To establish the biaxial strain in the (010) plane that gives AlGaSbP (Pmm2) an in-plane stress of 2.53 GPa (tolerance 0.30 GPa), a series of PBEsol calculations was performed with VASP. Runs are available at -2, -1, +1 and +2 % and at no other settings.

At -1 %, the initial run gave a value of -1.38 GPa. The next setting, +2 %, was selected on physical grounds: the value so far was too low, and more stretching needs more tensile stress. This run gave 2.61 GPa. With this value inside the tolerance, the search was concluded. An interpolation between the runs indicates that 2.53 GPa itself would be obtained at roughly +1.94 %.